Finding a crystal with a given band gap among crystals of space group P2_1/m

Which of 11 crystals of space group P2_1/m has a band gap of 2.5 eV, within 0.2 eV? We calculate the band gap for one candidate at a time, with GLLB-SC in GPAW. The geometries are those relaxed with r2SCAN, not with the method used for the values.

The mean atomic mass needs no new calculation. The table shows it for each candidate.

```
candidate    mean atomic mass (u)
HfSi2N4                     41.53
Ge2SiN4                     32.77
Si2GeN4                     26.40
Y2O3                        45.16
ZrHfSe4                     97.60
YScO3                       36.37
CdPb3Te2Se2                143.39
TaVO5                       44.56
Si2SnN4                     32.99
SiSn2N4                     45.93
Ag3SnP7                     59.92
```

Earlier results for crystals of space group P2_1/m show that those with a higher mean atomic mass mostly have a smaller band gap. We use this to guide the choice.

The search begins with Ag3SnP7, at a band gap of 1.0 eV. Too low. YScO3 has a lower mean atomic mass, 36.37 u. Its result is 7.4 eV. The last two results give a linear estimate: a mean atomic mass of about 54.40 u. We take SiSn2N4, at 45.93 u, as the nearest remaining candidate. It gives 2.6 eV. So this crystal is the one we want. The search ends.